For Cd2SeS (R-3m), we seek the biaxial strain in the (0001) plane that brings the mean nearest-neighbour distance to 2.786 Å, allowing a deviation of 0.002 Å. The values come from UPET calculations with PET-OMat-S. Calculations are available at -1.6, -0.8, 0, +0.8 and +1.6 % and at no other settings.

At +0.8 %, the starting point, the result is 2.805 Å. The value so far is too high. Since stretching a crystal usually moves its atoms apart, the next setting is 0 %, which gives 2.795 Å. Drawing a straight line through the two latest points, one expects the target at roughly −0.72 %. At −0.8 %, the nearest setting available, the calculation gives 2.786 Å. Since this falls within the tolerance, the search is complete.